**Transverse speed of sound of crystals of three elements: locating a target value**

Which of the 12 crystals of three elements has a transverse speed of sound of 2.4 km/s, within 0.1 km/s, is found by calculating candidates in turn with SevenNet-l3i5 in SevenNet. The mean atomic mass is already known for each candidate and is listed below.

```
candidate            mean atomic mass (u)
AlCuTe2 (R-3m)                      86.43
Sc2Ti2O7 (Fd-3m)                    27.06
Sc3AlN4 (C2/m)                      27.23
Ta2Al3C4 (P6_3/mmc)                 54.54
NbRhIr2 (P4/mmm)                   145.06
HfTiCl6 (Fm-3m)                     54.88
Zn5Te4S (R3m)                       86.94
CoAgAs2 (P-3m1)                     79.16
Dy2CF2 (P-3m1)                      75.00
TaAlFe2 (Heusler)                   79.91
TiMoN (I4_1md)                      52.61
Ta6FeNi (Pm-3)                     150.03
```

Among crystals of three elements, a higher mean atomic mass has mostly gone with a lower transverse speed of sound in earlier results. The search uses this as a guide.

1. The search begins with Zn5Te4S, which gives 1.9 km/s.
2. The value is below the target. The next candidate, Dy2CF2, has a lower mean atomic mass of 75.00 u and yields 2.4 km/s.

This crystal meets the target 2.4 km/s within the tolerance, so it is the one sought. The search ends after two runs.